# Screening crystals that contain magnesium for a chosen minimum direct gap

The aim was to find, among 11 crystals that contain magnesium, one whose minimum direct gap is 3.60 eV to within 0.20 eV. I used PBE0 in the unnamed code and calculated one candidate at a time. All calculations start from structures that I relaxed earlier with r2SCAN. For all candidates, the mean atomic mass was known beforehand. It is listed here.

| candidate | structure | mean atomic mass (u) |
|---|---|---|
| MgZn2Se2S | P3m1 | 57.5 |
| Mg2SnO4 | Imma | 33.0 |
| MgPbS2 | I4/mcm | 73.9 |
| MgCdHg3S5 | Imm2 | 89.9 |
| MgBe3O4 | I-42m | 14.4 |
| Li2MgZrO4 | I-4m2 | 24.2 |
| MgZnO2 | C2/m | 30.4 |
| MgZnO2 | R-3m | 30.4 |
| Mg3AlGaO6 | R3m | 24.1 |
| Mg4ZnCdO6 | Pm | 30.9 |
| CaMgSi2O6 | C2/c | 21.7 |

For crystals that contain magnesium, earlier results indicate that a higher mean atomic mass mostly goes with a smaller value of minimum direct gap, and I chose the candidates with this in mind. My first calculation was for Mg4ZnCdO6. The result is 4.89 eV. Since the result is too high, the next candidate has a higher mean atomic mass. I chose MgZn2Se2S (57.5 u), which gives 3.46 eV. So this is the crystal that the search was meant to find, reached after two runs.